Among 11 crystals that contain tin, which one has a band gap of 2.8 eV, to within 0.1 eV? Candidates are calculated one after the other with PBEsol in VASP 6.6.1.

For all candidates, the mean nearest-neighbour distance has already been calculated. The values are collected below.

| candidate | structure | mean nearest-neighbour distance (Å) |
|---|---|---|
| GeSnSe3S | P1 | 2.33 |
| Si2GeSnC2 | Cm | 2.02 |
| CuAu2Sn3 | C2/m | 2.70 |
| Al4SiSnO10 | Amm2 | 1.83 |
| Hf2SnPbO6 | P4/mmm | 2.22 |
| SiGe2SnO8 | P3m1 | 1.69 |
| Ba3SrSn4O12 | Pmm2 | 2.19 |
| FeCu2SnS4 | Fmm2 | 2.28 |
| HfSnO4 | Pmc2_1 | 1.98 |
| CdSnB4 | Pmmm | 2.10 |
| SnPb | P3m1 | 3.06 |

Earlier results for crystals that contain tin show that those with a larger mean nearest-neighbour distance mostly have a smaller band gap. This relation is used to guide the choice of candidates. The search begins with Si2GeSnC2. Its band gap is calculated to be 0.0 eV. Since the result falls short of the target, the next candidate should have a smaller mean nearest-neighbour distance. SiGe2SnO8, at 1.69 Å, is selected and yields 2.7 eV. This crystal meets the criterion, and no further candidates need to be examined.